This search runs through 11 sheets that contain hafnium one by one. It stops at an ionisation energy of 6.69 eV, within 0.08 eV. All calculations use r2SCAN in the unnamed code. Earlier calculations supply the mean nearest-neighbour distance for each candidate. The table below gives them.

| candidate | mean nearest-neighbour distance (Å) |
|---|---|
| HfSe2 | 2.68 |
| Hf2SeS3 | 2.56 |
| Hf3SnS8 | 2.55 |
| Hf3SeS5 | 2.56 |
| ZrHfTe2Se2 | 2.75 |
| HfS2 | 2.55 |
| HfTiGe2Te8 | 2.71 |
| Hf2TeSeS2 | 2.62 |
| Zr3HfS8 | 2.56 |
| HfTiSi2Te8 | 2.67 |
| HfTe2 | 2.89 |

Earlier results for sheets that contain hafnium show a trend. Those with a larger mean nearest-neighbour distance mostly have a lower ionisation energy. This guides the choice. The first candidate is HfTe2. Its ionisation energy comes out at 4.85 eV. The result is too low. Next is HfTiSi2Te8, with a smaller mean nearest-neighbour distance (2.67 Å). It gives 4.90 eV. This undershoots. The search turns to HfS2, whose mean nearest-neighbour distance is smaller at 2.55 Å. The result is 6.73 eV. This is the crystal sought. The search ends after three runs.